Among 15 crystals of two elements, the aim is one with a minimum direct gap of 2.28 eV, give or take 0.10 eV. The minimum direct gap is calculated with optB88-vdW in CP2K 2026.2 for one candidate after another. Known values of mean atomic mass for all candidates are collected below.

```
candidate            mean atomic mass (u)
BaS (rock salt)                      84.7
GaN (wurtzite)                       41.9
GaTe (R3m)                           98.7
Si5Ge (P3m1)                         35.5
SnCl4 (P2/c)                         52.1
WSe2 (P6_3mc)                       113.9
RuSe2 (Pa-3)                         86.3
CrSi2 (P6_222)                       36.1
SnS2 (R-3m)                          60.9
Na2O (antifluorite)                  20.7
LiH (P6_3/mmc)                        4.0
GeO2 (I4_1/amd)                      34.9
Al2O3 (R3m)                          20.4
CsI3 (Pnma)                         128.4
Li2O (Pnma)                          10.0
```

Previous results offer a hint for crystals of two elements: where the mean atomic mass is higher, the minimum direct gap is mostly smaller. First up is CrSi2, with a result of 0.57 eV. Below the target, then. Next in line is LiH, chosen for its lower mean atomic mass of 4.0 u, and it gives 3.58 eV. Joining the last two results with a straight line points to a mean atomic mass of roughly 17.9 u. That makes Al2O3, with 20.4 u, the next choice. It returns 4.27 eV. The result for Al2O3 moved away from the target, against the rule of thumb, so mean atomic mass is not all that counts. The search goes on. Since the value is above the target, Si5Ge follows, its mean atomic mass of 35.5 u being higher. It returns 1.43 eV. By a linear estimate from the last two results, the target lies near a mean atomic mass of 31.0 u. The closest remaining candidate is GeO2, at 34.9 u, which yields 2.32 eV. This is the crystal the search was looking for, found after five runs.